At which share of Se replaced by P does the lattice parameter c of PtTeSe (P3m1) come to 4.91 Å, give or take 0.01 Å? We answer this with PBE+D3(BJ) runs in the unnamed code. The available settings are limited to 0, 11.11, 16.67 and 25 %, and the answer must be sought among these.

At 25 % the first run comes out at 4.85 Å. Since the first run already used an extreme setting and its value was too low, the search can only move one way. 16.67 % is next and gives 4.87 Å. The linear estimate says about 0.0 %. We ran the nearest available setting, 0 %, and got 4.91 Å. That is within the tolerance, so the search stops here after three runs.